This part of the work searches over shear strain between [001] and [100] for In (I4/mmm) until its mean nearest-neighbour distance matches 3.2656 Å to within 0.0030 Å, using PET-MAD-S 1.6 calculations in UPET. Runs are only possible at 0, +1.5, +3 and +4.5 %.

We started at 0 % and got 3.2999 Å.

A value that is too high from the very end of the range narrows things down to one side. Our next run therefore used +1.5 %, and it returned 3.2818 Å.

The linear estimate from the two most recent runs is about +2.8 %, so we went to the nearest available setting, +3 %. That gives 3.2644 Å.

This is close enough to the target of 3.2656 Å, and we stop after three runs.